At which biaxial strain in the (0001) plane does HfRhGe (P-62m) have a volume per atom of 16.157 Å³, within 0.030 Å³? We answer this question with r2SCAN calculations in VASP. We can only run the calculations at -3, -2, -1 and 0 %.

The first run, at 0 %, gives 16.248 Å³.

The current value is too high, and stretching a crystal usually gives it more volume. The next setting is therefore -1 %. It returns 16.104 Å³. The search ends here without a setting that works. Between -1 % and 0 % the result crosses 16.157 Å³, but both values fall outside the tolerance. Of the two, -1 % comes closest with 16.104 Å³. A straight line between them hits the target at roughly -0.6 %.